Of 11 crystals that contain indium, which reaches a Debye temperature of 541 K, within 20 K? Calculations with SevenNet-l3i5 in SevenNet 0.13.0 answer this, one candidate at a time. The candidates and their known mean atomic mass are as follows.

| candidate | structure | mean atomic mass (u) |
|---|---|---|
| AlInO3 | cubic perovskite | 38 |
| In5SbAs3P | R3m | 95 |
| AlGa3In2P6 | P3m1 | 54 |
| InSb | zinc blende | 118 |
| Ca2In2O5 | Pmm2 | 43 |
| Al2GaInSbN3 | P1 | 50 |
| ZnAlInO4 | Imma | 39 |
| MgGaInS4 | R3m | 48 |
| InSbF6 | R-3 | 44 |
| LuAl4In3O12 | R3 | 41 |
| GaInCu2O5 | P6_3/mmc | 44 |

For crystals that contain indium, earlier results link a higher mean atomic mass to a lower Debye temperature in most cases. The choice follows this rule. For Al2GaInSbN3, the first candidate, the Debye temperature is 290 K. The value lies below the target, so AlInO3 is chosen for its lower mean atomic mass, 38 u. It yields 572 K. Drawing a straight line through the two most recent results points to a mean atomic mass of roughly 39 u. Among the candidates left, ZnAlInO4 lies closest, at 39 u, and its calculation returned 529 K. The result is within the tolerance. This crystal is the one sought, found after three runs.